The question is which of 9 crystals that contain gallium reaches a band gap of 1.51 eV within 0.06 eV. Each candidate gets its own PBE+D3(BJ) calculation in ABINIT 10.8.3.

I list the formation energy of each candidate here, as known from earlier calculations.

```
candidate    structure  formation energy (eV/atom)
GaInS2           P-6m2                       -0.64
GaB3Sb2N2           Cm                        0.03
GaB3P2N2            Cm                       -0.25
AlGa3Te2SeS       P3m1                       -0.43
GaInO2           P-6m2                       -1.21
Ga3InSe2S2        P3m1                       -0.60
GaS                R3m                       -0.73
GaS              P-6m2                       -0.73
GaInSe2          P-6m2                       -0.50
```

For crystals that contain gallium, earlier results suggest that the band gap is mostly smaller when the formation energy is higher. I pick the next candidate with this in mind.

The first run, on GaB3Sb2N2, gives 0.00 eV. The result is too low. Next is GaS (R3m), whose formation energy is lower at -0.73 eV/atom, and it gives 1.51 eV. So this is the one, found after two runs.